The question addressed is at which biaxial strain in the (001) plane the density of states near the Fermi level of La3Ni2B2N3 (I4/mmm) reaches 0.41 states/eV per atom, within 0.01 states/eV per atom. This is answered by PBEsol calculations in Quantum ESPRESSO. Runs are possible at -2.4, -1.2, 0, +1.2 and +2.4 % and at no other settings.

A first run was made at 0 %, giving 0.38 states/eV per atom. The result is too low. Since one run does not show which way to go, a second run was made at +2.4 %, giving 0.34 states/eV per atom. The next run was made on the other side, at −1.2 %, because the last step had gone the wrong way. It gave 0.41 states/eV per atom. The result lies within the tolerance of the target, and no further runs are made. In total, three runs were required.

A summary of all runs is given below, arranged in the order of their execution.

| strain (%) | DOS within 0.2 eV of the Fermi level (states/eV per atom) |
|---|---|
| 0 | 0.38 |
| 2.4 | 0.34 |
| −1.2 | 0.41 |